# Setting the mean nearest-neighbour distance of AlCuAgPt (Pmmm) by biaxial strain in the (001) plane

Which biaxial strain in the (001) plane gives AlCuAgPt (Pmmm) a mean nearest-neighbour distance of 2.66 Å? A deviation of up to 0.01 Å is accepted. The mean nearest-neighbour distance is calculated with r2SCAN in VASP. Runs are possible only at -1.6, -0.8, 0, +0.8 and +1.6 %.

A first calculation at 0 % gives 2.64 Å. Current value: too low. Because stretching a crystal usually moves its atoms apart, we move to +1.6 %. Result: 2.68 Å.

By a linear estimate, the target lies at about +0.80 %. The closest available setting is +0.8 %, and it gives 2.66 Å. The target is 2.66 Å, and this result lies within the tolerance. We stop here.